This section records a search among 12 films that contain silicon for one with an ionisation energy of 7.772 eV, within 0.100 eV. Each candidate was calculated in turn with PBE in GPAW.

Values of the band gap from earlier calculations are available for all candidates. They are listed here.

```
candidate          crystal structure                    film  band gap (eV)
ZrSiC2(10-10)                 P6_3mc                   5.9 Å            0.8
SnSiO4(110)                 I4_1/amd                  11.6 Å            1.8
TiSiC2(11-20)                 P6_3mc                   8.1 Å            0.6
In2Si2O7(110)                   C2/m                  15.7 Å            2.1
SiSnC2(110)                    I-42d                   6.7 Å            0.5
Si3GeC2(100)                    Imm2                   8.1 Å            0.2
MgSiAs2(110)                   I-42d                   8.4 Å            0.9
SiGe2C(11-20)                   P3m1                   7.2 Å            0.2
Si15As2N18(0001)                   –  7 Å, As at the surface            1.2
SrCaAl4Si4(11-20)                  –  8 Å, Sr at the surface            0.3
SiO2(100)                       P2_1                   4.4 Å            5.4
MgSiO3(100)                     C2/m                  12.6 Å            4.5
```

Among films that contain silicon, earlier results show that those with a larger band gap mostly have a higher ionisation energy. I used this to guide the choice.

1. The first candidate is ZrSiC2(10-10), and its ionisation energy comes out as 4.436 eV.
2. The result lies below the target, so the next candidate was MgSiO3(100), with a larger band gap of 4.5 eV. Its result is 7.703 eV.

So this is the crystal that the search was meant to find, reached after two runs.